## Finding the strain along [1-100] under uniaxial stress that gives Sc2GaInO6 (R3) the wanted volume per atom

For Sc2GaInO6 (R3), we search for the strain along [1-100] under uniaxial stress that gives a volume per atom of 11.35 Å³ within 0.01 Å³, calculating each setting with PET-OMAD-S in UPET. Keep in mind that calculations are available only at -1.5, 0, +1.5 and +3 %, so the answer has to be one of these settings.

We start at 0 % and obtain 11.40 Å³.

So far the result is too high. Recall that stretching a crystal usually gives it more volume. Following that, we try -1.5 % next and obtain 11.35 Å³.

The target is met within the tolerance, and the search is complete.